## In search of the right biaxial strain in the (010) plane: the strain normal to the plane of K4BrCl3 (Pmmm)

The aim here is to find the biaxial strain in the (010) plane at which K4BrCl3 (Pmmm) attains a strain normal to the plane of 1.927 %, to within 0.200 %. The answer comes from calculations with LDA, run in CP2K 2026.2. Calculations are available only at the following settings: -2.4, -1.2, +1.2 and +2.4 %.

Starting at -1.2 % gives a value of 0.911 %.

It is well established that a crystal that is stretched in a plane usually gets thinner across it. As the current result was too low, the setting -2.4 % was the sensible next choice, and it returned 1.815 %.

With this result inside the tolerance, the search is complete after two runs.